Calculations with PBEsol, performed in VASP, are used to locate the biaxial strain in the (11-20) plane at which MnNiO3 (R-3) has a volume per atom of 8.849 Å³, within 0.010 Å³. Calculations are available only at the following settings: -2.4, -1.6, -0.8 and 0 %.

Starting at -0.8 % gives a value of 8.937 Å³. It is well established that stretching a crystal usually gives it more volume. As the current result was too high, the setting -1.6 % was the sensible next choice, and it returned 8.851 Å³. The value is acceptably close to 8.849 Å³, and no further runs are required.